## Search over thickness of a film with (001) faces for a chosen band gap in Mg2ZnO3 (Immm)

The band gap of Mg2ZnO3 (Immm) is to be brought to 1.34 eV, within 0.04 eV, by adjusting the thickness of a film with (001) faces. Each setting is calculated with PBE+D3(BJ) using CP2K. The structures used had previously been relaxed with PBE. Calculations are available only at the following settings: 4.5, 9.1, 13.6 and 18.1 Å.

The search begins at 4.5 Å, which gives 0.40 eV. With the first value too low at an end of the available range, all remaining settings lie on one side of it. Next comes 13.6 Å, at which the result is 1.45 eV. With the target bracketed by 4.5 Å and 13.6 Å, the next setting is 9.1 Å, which lies between them. The value there is 1.35 eV. This is within the tolerance, and the search ends after three runs.

For reference, the runs described above are tabulated here in the order in which they were performed.

```
thickness (Å)	band gap (eV)
4.5	0.40
13.6	1.45
9.1	1.35
```